# Search over share of S replaced by Se for a target maximum zone-centre vibration frequency of AgGaS2 (I-42d)

This section determines the share of S replaced by Se for which AgGaS2 (I-42d) has a maximum zone-centre vibration frequency of 320.28 cm⁻¹, with a tolerance of 1.00 cm⁻¹. The calculations were done with MACE at the MACE-MPA-0 level. Settings other than 0, 25, 50, 75 and 100 % cannot be run.

Run 1 at 50 % gives 305.51 cm⁻¹.
The value lies below the target. To fix the direction, a further run at 25 % is made. It gives 317.41 cm⁻¹.
The change was in the right direction but too small. A run further on, at 0 %, yields 324.80 cm⁻¹.
The search ends without a match. Between the adjacent settings 0 % and 25 % the result crosses the target of 320.28 cm⁻¹, yet both results lie outside the tolerance. Best result: 317.41 cm⁻¹, at 25 %. Estimated setting for 320.28 cm⁻¹ by linear interpolation: about 15 %.